Which of 12 crystals of space group C222_1 has a band gap of 3.314 eV, within 0.100 eV? You calculate the band gap for one candidate at a time with PBEsol in CP2K 2026.2.

The table below lists the formation energy of each candidate, taken from earlier calculations.

```
candidate	formation energy (eV/atom)
Y3TaO7	-3.536
AlGa2Sb3	-0.104
YGaSb2	-0.628
Sc3TaO7	-3.407
SiGeO4	-2.130
AlGaIn3P5	-0.310
LaGaSb2	-0.698
TaAl3O7	-2.659
Lu3TaO7	-3.484
Ti3Pt3SiGe2	-0.936
La3TaO7	-3.405
ScGaSb2	-0.468
```

For crystals of space group C222_1, previous calculations show that formation energy and band gap mostly move in opposite directions. A higher formation energy thus points to a smaller band gap, and we choose accordingly.

1. First you compute YGaSb2 and get 0.000 eV.
2. That is too low, so the next candidate has a lower formation energy: Lu3TaO7, with −3.484 eV/atom. It gives 3.293 eV.

The value is close enough to 3.314 eV, so this crystal is the answer.